Calculations with r2SCAN in GPAW show at which biaxial strain in the (0001) plane the minimum direct gap of Sn3N4 (P6_3/m) comes to 0.65 eV, within 0.01 eV. The calculations can be done at -3, -2, -1 and 0 % only.

The search begins at 0 %, with a result of 0.56 eV.

The search started from an extreme setting. That run gave a value that was too low. All remaining settings therefore lie on one side. The next choice was -2 %, which gave 0.72 eV.

Drawing a straight line through the last two results gives about -1.1 %. The run at -1 %, the nearest setting, yields 0.65 eV.

This matches the target within the tolerance, so the search ends after three runs.